The question was which of 11 crystals with the rock-salt structure has an elastic constant C11 of 54.7 GPa, within 10.0 GPa. We calculated the elastic constant C11 for one candidate at a time with CHGNet 0.3.0 in the chgnet package.

The mean nearest-neighbour distance of each candidate was already known from earlier calculations and is listed below.

```
candidate  mean nearest-neighbour distance (Å)
LaP                                       3.01
LaAs                                      3.07
HgO                                       2.47
HfN                                       2.27
TaC                                       2.24
SnSe                                      3.03
ZnO                                       2.17
InN                                       2.36
MgSe                                      2.75
TiC                                       2.17
CdO                                       2.39
```

For crystals with the rock-salt structure, earlier results indicated that the elastic constant C11 is mostly lower where the mean nearest-neighbour distance is larger. The choice was guided by this.

A first calculation for HfN gave 324.8 GPa.

Too high. The next candidate, SnSe, had a larger mean nearest-neighbour distance of 3.03 Å and came out at 53.2 GPa.

It was within the tolerance, so this crystal was the one sought and the search stopped.